At which thickness of a film with (11-20) faces does the mean nearest-neighbour distance of Mg2Zn2SeS3 (P3m1) reach 2.335 Å, within 0.002 Å? This is answered with SevenNet-l3i5 calculations in SevenNet. The available settings are limited to 3.9, 5.9, 7.9 and 9.9 Å.

Run 1 at 5.9 Å yields 2.353 Å. Since the value is too high and a single run gives no direction, the next run is at 7.9 Å. Result: 2.360 Å. The last change took the value away from the target. At 3.9 Å, on the other side, the result is 2.335 Å. The result lies within tolerance. Total: three runs.